Tuning the volume per atom of Zr2HfO6 (I4/mmm) by pressure

At what pressure does the volume per atom of Zr2HfO6 (I4/mmm) reach 11.03 Å³, within 0.01 Å³? Calculations with PBE in Quantum ESPRESSO 7.5 were used to find out. Bear in mind that we can only look at 0, 1.5, 3 and 6 GPa, since those are the settings for which runs can be done here.

The first run, at 3 GPa, gives 10.97 Å³. The value so far is too low. Since pressure lowers the volume per atom, the next setting to try is 1.5 GPa, which gives 11.03 Å³. This is within the tolerance of the target, so the search stops here after two runs.